At which pressure does the lattice parameter c of MoP (WC type) reach 3.133 Å, within 0.001 Å? We answer this with LDA calculations in Quantum ESPRESSO. Only the settings 0, 2.5, 5 and 10 GPa can be used.

The first run, at 0 GPa, gives 3.156 Å. The value so far is too high. Since pressure usually shortens the lattice parameters, the next setting is 2.5 GPa. It gives 3.150 Å.

Drawing a straight line through the last two results gives about 9.6 GPa. At 10 GPa, the nearest setting, the result is 3.133 Å. This is within the tolerance, so the search ends.